The target is a band gap of 1.2 eV, with a tolerance of 0.2 eV. We compute candidates from 9 crystals that contain caesium one after the other, using HSE06+D3(BJ) in VASP 6.6.1. Before these calculations, we relax the crystal structures with PBE. We start from the mean atomic mass, which is known for all candidates:

| candidate | mean atomic mass (u) |
|---|---|
| CsLiCl2 (P4/nmm) | 52.7 |
| CsCdF3 (cubic perovskite) | 60.5 |
| Cs5AgSe2S (Cm) | 106.9 |
| CsLiBr2 (P4/nmm) | 74.9 |
| Cs2Rb2Se3S3 (Cm) | 77.0 |
| Cs5RbBr6 (P2/m) | 102.5 |
| Cs2InAgBr6 (Fm-3m) | 96.8 |
| Cs4Sn3PbI12 (I4/m) | 130.9 |
| Cs2InAuBr6 (Fm-3m) | 105.7 |

Among crystals that contain caesium, a higher mean atomic mass has mostly gone together with a smaller band gap in earlier results, and the search makes use of this.

We start with CsCdF3. The calculation gives 5.3 eV. This is too high, so we take a crystal with a higher mean atomic mass next: Cs2InAuBr6, whose mean atomic mass is 105.7 u. It gives 0.0 eV. A straight line through the two latest results points to a mean atomic mass near 95.5 u. Of the candidates left, Cs2InAgBr6 (96.8 u) fits best. It gives 1.3 eV. The value meets the target of 1.2 eV within the tolerance, so this crystal is the one we want.